Screening crystals that contain aluminium by band gap

Search over 13 crystals that contain aluminium for a band gap of 1.7 eV, within 0.1 eV. One r2SCAN calculation per candidate, run in VASP.

Earlier calculations give the mean nearest-neighbour distance of each candidate:

| candidate | structure | mean nearest-neighbour distance (Å) |
|---|---|---|
| AlIn3 | Cu3Au type | 3.242 |
| Sc2Al2InN5 | C2/c | 2.097 |
| Al2GaIn3N6 | P3m1 | 1.989 |
| TaAlSn2O6 | Fm-3m | 2.091 |
| La2ScAl3O9 | P-3m1 | 2.009 |
| LaAlCu2O4 | C2/m | 1.899 |
| Al4N3F3 | C2 | 1.863 |
| Al3InN4 | Pmmm | 2.047 |
| AlCu2Ir | R3m | 2.470 |
| AlIn2SbP2 | I-4m2 | 2.535 |
| Al7As5P2 | R3m | 2.418 |
| Al2Cu | P-3m1 | 2.554 |
| AlIn3Sb2P2 | Cmm2 | 2.554 |

In earlier results for crystals that contain aluminium, mean nearest-neighbour distance and band gap mostly move in opposite directions: a larger mean nearest-neighbour distance goes with a smaller band gap. The next candidate is chosen on that basis. Starting with Al2GaIn3N6: 0.6 eV. Too low, so a crystal with a smaller mean nearest-neighbour distance is next: Al4N3F3 (mean nearest-neighbour distance 1.863 Å). It gives 3.8 eV. Drawing a straight line through the last two results gives about 1.946 Å for the mean nearest-neighbour distance. Of those left, LaAlCu2O4 (1.899 Å) is nearest: 1.7 eV. That is within the tolerance around the target of 1.7 eV, so this crystal is the answer. The search took three runs.